This entry searches 10 films that contain silicon for a work function of 4.833 eV, allowing a deviation of 0.070 eV. Each candidate is calculated separately with r2SCAN in the unnamed plane-wave code. The mean nearest-neighbour distance of each candidate, known from earlier calculations, is listed in the table below.

```
candidate           crystal structure                     film  mean nearest-neighbour distance (Å)
NiPdSiGe(001)                    P2_1                   11.1 Å                                 2.37
Ni2PtIrSi2Ge2(010)                  –  12 Å, Ir at the surface                                 2.34
BaSi2(001)                     P4_332                    8.3 Å                                 2.66
Ti2CoNi2Si4(11-20)               P3m1                    3.8 Å                                 2.26
Ru2SiGe(100)                     P2_1                   14.4 Å                                 2.42
Ni8PtSi2Ge(010)                     –  10 Å, Pt at the surface                                 2.31
Y2Sc2Si3(11-20)                 P-6m2                    9.4 Å                                 2.66
Na2CdSi(110)                    F-43m                    7.4 Å                                 2.89
Co2PdSi6(10-10)                 P-3m1                    6.5 Å                                 2.28
WMo2Si6(001)                     C222                   19.7 Å                                 2.52
```

Earlier results for films that contain silicon show that those with a larger mean nearest-neighbour distance mostly have a smaller work function. This guides the choice of candidates.

The first candidate is Na2CdSi(110), for which the work function comes out as 2.387 eV. As the result falls short of the target, the next candidate should have a smaller mean nearest-neighbour distance. Co2PdSi6(10-10), with 2.28 Å, gives 5.043 eV. A straight line through the preceding two results points to a mean nearest-neighbour distance of about 2.33 Å. The candidate nearest this value is Ni2PtIrSi2Ge2(010) (2.34 Å), for which 4.824 eV is obtained. This crystal therefore meets the requirement, and the search ends.